Among 13 crystals of space group R3, I wanted to find one with an effective hole mass of 0.727 mₑ, allowing 0.030 mₑ. Rather than calculating all of them, I computed the effective hole mass with PBE+D3(BJ) in GPAW for one candidate after another. Earlier calculations provide the minimum direct gap of every candidate, and I collect them here.

```
candidate  minimum direct gap (eV)
SnSb2O6                      1.989
YScCl6                       4.081
TiPbI6                       0.861
Li3SI                        3.501
TiPbBr6                      1.425
SbAsI6                       1.899
BiSbI6                       2.142
ZrZnI6                       1.458
ZrHfTiS6                     0.898
LuScCl6                      4.001
SnPbI6                       0.720
Sn3SeS5                      1.305
Hf3TeS5                      1.129
```

To choose among the candidates, I rely on a trend seen in earlier results for crystals of space group R3: where the minimum direct gap is larger, the effective hole mass is mostly larger as well. For TiPbI6, the first candidate, I obtain 0.692 mₑ. Too low. The next choice is therefore ZrHfTiS6, with a larger minimum direct gap of 0.898 eV. Its result is 0.531 mₑ. The result for ZrHfTiS6 does not follow the rule of thumb and lies further from the target. The minimum direct gap is therefore not the only factor, and I continue. As the value is too low, I went on to Sn3SeS5, whose minimum direct gap of 1.305 eV is larger. The calculation gives 0.746 mₑ. This crystal is the one sought, and three runs were enough to find it.